Target: a mean nearest-neighbour distance of 2.223 Å for Ti3AlC2 (P6_3/mmc), within 0.001 Å, reached by adjusting the biaxial strain in the (0001) plane. Method: PET-OMat-S, in UPET. Calculations are available only at the following settings: -1.5, -0.75, 0, +0.75 and +1.5 %.

The first run, at 0 %, gives 2.236 Å.

Because stretching a crystal usually moves its atoms apart, a result that is too high tells us which side to search next. The protocol takes -1.5 % and obtains 2.222 Å.

This value satisfies the tolerance, so the protocol stops at this point.